## Search among crystals that contain molybdenum by degree of spin polarisation near the Fermi level

Among 9 crystals that contain molybdenum, the aim is a degree of spin polarisation near the Fermi level of 68 % within 3 %. Candidates are calculated one after another with r2SCAN in the unnamed code. Structural relaxation preceded the calculations and was done with PBE.

The mean atomic mass, already known, is listed for each candidate below.

```
candidate              mean atomic mass (u)
Cs2MoCl6 (Fm-3m)                      63.83
FeMo (P4/mmm)                         75.90
TaCo3Ir3Mo (Pm)                      128.79
Cs2ZnMoF6 (Fm-3m)                     54.11
MoO2 (rutile)                         42.65
NiMo (P4/mmm)                         77.32
TaMoO4 (Cmmm)                         56.82
NiMoSi (half-Heusler)                 60.91
Ba2MoPbO6 (P4/mmm)                    67.38
```

Among crystals that contain molybdenum, a higher mean atomic mass has mostly gone with a lower degree of spin polarisation near the Fermi level in earlier results, and the search uses this as a guide. The search begins with Cs2MoCl6, which gives 100 %. With the value above the target, FeMo is tried next for its higher mean atomic mass of 75.90 u. The result is 38 %. Next is Ba2MoPbO6, with a mean atomic mass of 67.38 u, closest among the remaining candidates to the estimate of 70.06 u from a straight line through the last two results. It gives 69 %. That is close enough to 68 %, so the search stops after three runs.